For MgTiO3 (P4mm), we look for the pressure giving a band gap of 2.665 eV, accepting results within 0.020 eV. The calculations use LDA in ABINIT 10.8.3. Runs are possible at 0, 5, 10 and 15 GPa and at no other setting.

A first calculation at 0 GPa returns 2.877 eV. The first run used a setting at the end of the available range, and its result was too high. Only settings on one side therefore remain, and the next to try is 10 GPa, which gives 2.543 eV.

The last two runs, joined by a straight line, point to about 6.3 GPa. Running at the nearest available setting, 5 GPa, gives 2.661 eV. As this falls within the tolerance, the search is complete after three runs.